We calculate the density of La (P6_3/mmc) with PBEsol in VASP at several values of the biaxial strain in the (0001) plane, and stop when it reaches 6.647 g/cm³ within 0.020 g/cm³. We restrict the search to -2, -1, 0, +1 and +2 %, since the setup allows runs at these settings only.

The first run, at 0 %, gives 6.760 g/cm³. The result so far is too high. Since stretching a crystal usually lowers its density, the search moves to +1 %, which gives 6.645 g/cm³. We meet the target of 6.647 g/cm³ at +1 %, with 6.645 g/cm³. This takes two runs altogether. We interpolate between the runs and find that 6.647 g/cm³ exactly corresponds to about +0.98 %.